It is to be found which of 10 crystals of space group P6/mmm reaches a density of 8.49 g/cm³ to within 0.30 g/cm³. For this, RPBE calculations in VASP are run on one candidate at a time.

The following table gives the mean atomic mass, already known, for each candidate.

| candidate | mean atomic mass (u) |
|---|---|
| Ni | 58.7 |
| Fe | 55.8 |
| Sr | 87.6 |
| ScSi2 | 33.7 |
| W | 183.8 |
| Ca | 40.1 |
| Ba | 137.3 |
| YSi2 | 48.4 |
| Tl | 204.4 |
| BaSn5 | 121.8 |

In choosing candidates, use is made of earlier results for crystals of space group P6/mmm, in which a higher density was mostly found where the mean atomic mass was higher. A first calculation was made for Tl, giving 9.98 g/cm³. The last result lies above the target, which points to a crystal with a lower mean atomic mass. W, at 183.8 u, produces 18.17 g/cm³. The result for W moved away from the target, against the rule of thumb, so the mean atomic mass is evidently not all that counts. The search was continued. Since the result was too high, Ni was chosen next for its lower mean atomic mass of 58.7 u. A value of 8.55 g/cm³ was obtained. This is the crystal that was looked for, and no further candidates are examined. In total, three runs were required.